Our task is to find the pressure for which the shortest interatomic distance of Cu (diamond) comes to 2.316 Å, allowing a deviation of 0.002 Å. The calculations are done with PBE in the unnamed plane-wave code. The calculations can only be run at the following settings: -2, -1, 0, 0.3, 0.7, 1.5, 3, 5, 7.5 and 10 GPa.

At −1 GPa, the starting point, the calculation yields 2.332 Å.
The result so far is too high. Since pressure usually brings the atoms closer together, the next setting should lie on the side that corrects this, so we ran 3 GPa, which gave 2.280 Å.
A straight line through the last two runs reaches the target at about 0.23 GPa. The nearest available setting is 0.3 GPa, which gives 2.313 Å.
Assuming the result changes linearly through the last two runs, the target lies at about 0.05 GPa. Using the nearest possible setting, 0 GPa, we obtain 2.317 Å.
The value is within the tolerance, which completes the search after four runs.